Search among films with (110) faces that contain tellurium for a target work function

Which of 8 films with (110) faces that contain tellurium has a work function of 3.069 eV, within 0.080 eV? The work function is calculated with r2SCAN in the unnamed code, one candidate at a time.

For the candidates, earlier calculations provide the mean nearest-neighbour distance listed here.

| candidate | crystal structure | film | mean nearest-neighbour distance (Å) |
|---|---|---|---|
| La2BiTe(110) | I4_1/amd | 9.2 Å | 3.21 |
| In2TeSe(110) | P4/mmm | 15.3 Å | 2.94 |
| Cu2TeSe(110) | – | 8 Å, Te at the surface | 2.39 |
| Cd2TeSe(110) | – | 8 Å, Te at the surface | 2.79 |
| Sc5GeTe4(110) | I4/m | 12.9 Å | 2.76 |
| Ag4TeSe5(110) | I4/m | 6.2 Å | 2.67 |
| LaBiTe2O(110) | P4/nmm | 6.4 Å | 2.68 |
| Pd4As4TeSe3(110) | – | 9 Å, Te at the surface | 2.46 |

For films with (110) faces that contain tellurium, earlier results indicate that the work function is mostly smaller where the mean nearest-neighbour distance is larger, which informs the choice of candidate. First, Cd2TeSe(110) is calculated, giving 4.758 eV. La2BiTe(110) follows, as its mean nearest-neighbour distance of 3.21 Å is larger and the last result was too high. The result is 3.064 eV. That value lies within the tolerance, and the search among crystals ends here after two runs.